# Choosing the pressure for FeO (rock salt) to reach a set shortest interatomic distance

For FeO (rock salt), the aim is a shortest interatomic distance of 2.107 Å within 0.002 Å. The pressure is varied, and each setting is calculated with PBEsol in the unnamed plane-wave code. The calculations are restricted to the following settings: -2, -1, 0, 0.3, 0.7, 1.5, 3, 5, 7.5 and 10 GPa.

The initial setting is −2 GPa, and it gives 2.130 Å.

Because pressure usually brings the atoms closer together, a result that is too high tells us which side of the range to try next. We therefore choose 0.7 GPa and obtain 2.121 Å.

Based on a linear estimate through the last two runs, the target should lie at about 4.90 GPa. At 5 GPa, the nearest available setting, the result is 2.107 Å.

Since this matches the target of 2.107 Å within the tolerance, no further runs are needed.